### Tuning the lattice parameter a of Ba2CaOsO6 (Fm-3m) by pressure

We determine the pressure at which the lattice parameter a of Ba2CaOsO6 (Fm-3m) reaches 8.31 Å, within 0.01 Å, using PBE calculations in VASP. Calculations are available only at 0, 3, 6 and 12 GPa.

The first run, at 0 GPa, gives 8.44 Å. The value so far is too high. Since pressure usually shortens the lattice parameters, the next run used 3 GPa, which gave 8.37 Å. A straight line through the last two runs reaches the target at about 5.6 GPa. The nearest available setting, 6 GPa, gives 8.31 Å. The target of 8.31 Å is thus met within the tolerance, and the search stops here.